Which of 13 crystals that contain zinc has a band gap of 0.8 eV, within 0.1 eV? The band gap is calculated for one candidate at a time with LDA in VASP 6.6.1.

Earlier calculations give the mean nearest-neighbour distance for each candidate. They are listed below.

| candidate | structure | mean nearest-neighbour distance (Å) |
|---|---|---|
| Zn2SiO4 | I-42m | 1.72 |
| Mg2ZnCu3 | R-3m | 2.57 |
| ZnHgS2 | R3m | 2.35 |
| ZnHgTeS | P3m1 | 2.43 |
| Zn3Te2Se | I-4m2 | 2.52 |
| Mg2ZnO3 | P2_1/m | 2.08 |
| LiZnP | half-Heusler | 2.43 |
| Mg4ZnO5 | Immm | 2.08 |
| ZnCr6GeC2 | P4/mmm | 2.04 |
| Cs2Zn3N2O | P6/mmm | 2.38 |
| Mg4ZnHgAs4 | P3m1 | 2.64 |
| Zn5Cd2HgS8 | Pm | 2.33 |
| ZnCdW2O8 | P2 | 1.89 |

For crystals that contain zinc, earlier results link mean nearest-neighbour distance and band gap. A larger mean nearest-neighbour distance usually comes with a smaller band gap. The next candidate is chosen on this basis.

1. The search starts with Mg4ZnHgAs4, whose band gap is 0.0 eV.
2. Since this falls short of the target, the search moves to a smaller mean nearest-neighbour distance. ZnHgTeS has 2.43 Å and gives 0.0 eV.
3. That is too low. The next candidate has a smaller mean nearest-neighbour distance. It is Zn5Cd2HgS8, at 2.33 Å, and it gives 1.1 eV.
4. The linear estimate from the last two results is a mean nearest-neighbour distance of about 2.36 Å. Among the remaining candidates, ZnHgS2 is nearest, with 2.35 Å. The result is 0.3 eV.

The search ends without a match. The results so far and the rule behind the search put the wanted mean nearest-neighbour distance between 2.33 Å and 2.35 Å. No untried candidate falls in that range. The closest result was for Zn5Cd2HgS8, at 1.1 eV.